Suppose we need the density of Fe2Co2NiPt (P4mm) to be 11.575 g/cm³, to within 0.010 g/cm³. At which biaxial strain in the (001) plane does that happen? Calculations with EAM in LAMMPS can tell us. Before you choose, check which settings are available. The calculations exist only for 0, +1.2, +2.4 and +3.6 %.

Our first try is at 0 %, and it gives 11.646 g/cm³. So far the value is too high. Since stretching a crystal usually lowers its density, the next setting should lie on the side this points to, so we try +1.2 %. It gives 11.572 g/cm³. This result is close enough to the target of 11.575 g/cm³, and the search stops here after two runs. To hit 11.575 g/cm³ exactly, interpolation between the runs points to a setting of about +1.15 %.